# Dependence of the transverse speed of sound of CaO (rock salt) on share of O replaced by Se

For CaO (rock salt), the share of O replaced by Se is varied until the transverse speed of sound is within 0.1 km/s of 3.2 km/s. All runs use PET-OMAD-S in UPET. No runs are provided outside the set 0, 25, 75 and 100 %.

Starting value: 4.7 km/s at 0 %.

After the first run, at a boundary setting, the value exceeded the target. The search continues on the one remaining side with 75 %, which yields 3.2 km/s. The result matches 3.2 km/s within the tolerance. The search ends after two runs.